The task is to pick, from 8 crystals that contain mercury, a crystal whose band gap is 1.181 eV, give or take 0.050 eV. Each candidate is calculated in turn with PBE0, using VASP. Before these calculations, the crystal structures had been relaxed with PBEsol. To guide the search, we can use the mean atomic mass, which is known for all candidates. Here it is:

```
candidate	structure	mean atomic mass (u)
MgHg4Se5	I-4m2	122.2
NaAgHgTe2	P-4m2	117.3
ZnHgTeS	P3m1	106.4
Zn3Cd2HgTe3Se3	P31m	103.4
CaHgF4	Cmmm	52.8
NaLiHgTe2	P-4m2	97.1
ZnCdHgS3	P3m1	79.1
KNaHgTe2	P-4m2	103.6
```

Earlier calculations on crystals that contain mercury show a trend that guides our choice: crystals of this kind with a higher mean atomic mass mostly have a smaller band gap.

1. Our first choice is Zn3Cd2HgTe3Se3, and the calculation gives 1.337 eV.
2. The result is above the target. Moving to a higher mean atomic mass leads to KNaHgTe2, whose mean atomic mass is 103.6 u. The calculation gives 1.160 eV.

This matches the target of 1.181 eV, so this crystal is the one we were looking for. The search took two runs.